Finding the strain along [001] under uniaxial stress that sets the volume per atom of Sc2GaN3 (I4/mmm)

Worked exercise: using PBEsol in Quantum ESPRESSO, determine the strain along [001] under uniaxial stress for which the volume per atom of Sc2GaN3 (I4/mmm) equals 10.538 Å³ to within 0.009 Å³. Runs are available at -4.5, -3, -1.5 and 0 % only, so the answer must be sought among these settings.

The first run, at 0 %, gives 10.665 Å³. As the current value is too high and stretching a crystal usually gives it more volume, the search moves to -3 %. This gives 10.540 Å³. This lies within the tolerance, so we are finished after two runs.